Sc3Al3Ga5BN12 (P31m): biaxial strain in the (10-10) plane required for a target maximum zone-centre phonon frequency without LO shift

The task is to find the biaxial strain in the (10-10) plane that brings the maximum zone-centre phonon frequency without LO shift of Sc3Al3Ga5BN12 (P31m) to 827.1 cm⁻¹, within 3.0 cm⁻¹, with PBEsol calculations in the unnamed code. Calculations are available only at -3, -2, -1 and 0 %.

Starting at 0 %, the result is 787.6 cm⁻¹. The first run, at the extreme end of the available settings, gives a value below the target, so only the settings on one side remain. The next is -1 %, which gives 807.2 cm⁻¹. Drawn through the last two runs, a straight line meets the target at about -2.0 %. The next run is at -2 %, the nearest setting, and gives 826.8 cm⁻¹. With this value inside the tolerance, no further runs are needed.